**Finding the biaxial strain in the (110) plane at which AlAgTe2 (I-42d) reaches a wanted minimum direct gap**

We look for the biaxial strain in the (110) plane at which AlAgTe2 (I-42d) has a minimum direct gap of 1.77 eV (to within 0.01 eV), using r2SCAN+D3(BJ) in the unnamed code. Runs can be performed at -1.6, -0.8, 0, +0.8 and +1.6 %, but not at any intermediate setting.

A first run at -0.8 % gives 1.80 eV. This is too high, and one run does not show which way to go, so we try 0 %, which gives 1.77 eV. That result meets the target of 1.77 eV within the tolerance, and we stop after two runs.